Calculations with PBEsol in Quantum ESPRESSO are used to search 12 crystals of space group Pm-3m for a longitudinal speed of sound of 5.569 km/s, within 0.100 km/s. One candidate is calculated at a time.

The candidates and their volume per atom, as obtained in earlier calculations, are listed in the table below.

| candidate | volume per atom (Å³) |
|---|---|
| SrCa3O4 | 14.459 |
| Sc3GaC | 17.387 |
| Zr3TiN4 | 11.268 |
| Sr3SbCl3 | 34.193 |
| Ba4SeS3 | 32.770 |
| Na4BrCl3 | 23.161 |
| Sc4AsP3 | 18.504 |
| Ca3GeSe4 | 24.505 |
| Li8SeO3 | 10.291 |
| RbK3F4 | 19.503 |
| NiIr3Si8 | 14.648 |
| Ti3CdC | 14.716 |

Earlier results for crystals of space group Pm-3m show that those with a larger volume per atom mostly have a lower longitudinal speed of sound. This guides the choice of the next candidate.

The first candidate is Zr3TiN4, whose longitudinal speed of sound comes out as 8.442 km/s.

Since the result exceeds the target, the next candidate should have a larger volume per atom. This is Na4BrCl3 (23.161 Å³), which gives 4.170 km/s.

A straight line through the last two results puts the target at a volume per atom of about 19.266 Å³. Of the remaining candidates, RbK3F4 comes nearest (19.503 Å³), and it gives 4.326 km/s.

With the result too low, a candidate with a smaller volume per atom is selected, namely NiIr3Si8 at 14.648 Å³. It yields 5.552 km/s.

This crystal matches the target of 5.569 km/s within the tolerance. The search ends after four runs.